### Which shear strain between [001] and [100] gives HfSi2O6 (C222) the minimum direct gap I want

To find the shear strain between [001] and [100] at which the minimum direct gap of HfSi2O6 (C222) comes to 5.803 eV, give or take 0.004 eV, I did a series of PBE runs in CP2K 2026.2. Runs are possible at 0, +1.5, +3 and +4.5 % and at no other settings.

At 0 % the result is 5.817 eV. The next run uses +3 % and gives 5.774 eV. I chose it because the first run, made at the extreme setting, gave a result that was too high, so only settings on one side were left. By a straight line through the two latest results the target lies at about +1.0 %. At +1.5 %, the closest available, I get 5.804 eV. The target of 5.803 eV is met within the tolerance, and the search stops.